Here the goal is a density of states near the Fermi level of 0.43 states/eV per atom, to within 0.03 states/eV per atom, among 8 crystals that contain zirconium. I did the calculations one by one with PBEsol+SOC in FLEUR. The structures were relaxed beforehand with PBE, not with the method used for these values. Here are the candidates with their known mean atomic mass:

```
candidate   structure  mean atomic mass (u)
Zr3Hf      Cu3Au type                   113
Zr3Al      Cu3Au type                    75
ZrTaSi2          Pmmm                    82
ZrTiN2         P4/mmm                    42
ZrTaC2           Pmmm                    74
Zr3Cd      Cu3Au type                    97
ZrTaGe2          Pmmm                   104
MgZr3      Cu3Au type                    74
```

Earlier results for crystals that contain zirconium suggest that the density of states near the Fermi level is mostly higher when the mean atomic mass is higher. That guided my choice. The first run, on Zr3Cd, gives 0.97 states/eV per atom. This is too high, so a crystal with a lower mean atomic mass is next: ZrTaC2, with 74 u. It gives 0.42 states/eV per atom. So this crystal is the answer, after two runs.